### Which of the crystals of two elements has the density we want?

Among 8 crystals of two elements, which one has a density of 7.757 g/cm³, within 0.200 g/cm³? I find out with revPBE+D3(BJ) calculations in VASP 6.6.1, one crystal at a time.

The mean atomic mass of each candidate is already known and listed below.

| candidate | structure | mean atomic mass (u) |
|---|---|---|
| SnO | P4/nmm | 67.4 |
| ScAl3 | Cu3Au type | 31.5 |
| MnO | rock salt | 35.5 |
| Nb3Sn | Pm-3n | 99.4 |
| HfN | rock salt | 96.2 |
| InAs | zinc blende | 94.9 |
| PbS | Cmcm | 119.6 |
| AlNi3 | Cu3Au type | 50.8 |

In earlier results for crystals of two elements, the mean atomic mass and the density mostly rise together: a higher mean atomic mass usually means a higher density. I let this guide the search.

My first calculation is for ScAl3, which gives 3.212 g/cm³.

The result is below the target. I therefore choose SnO, with a higher mean atomic mass of 67.4 u, and get 6.544 g/cm³.

Since the value is too low, I move to InAs, whose mean atomic mass is higher at 94.9 u. The result is 5.577 g/cm³.

The rule of thumb fails for InAs, whose result moved away from the target. Clearly mean atomic mass does not decide everything. I continue. I need a higher value, so I go to a crystal with a higher mean atomic mass. For PbS, with 119.6 u, I get 7.914 g/cm³.

That fits 7.757 g/cm³ within the tolerance, and the search ends after four runs.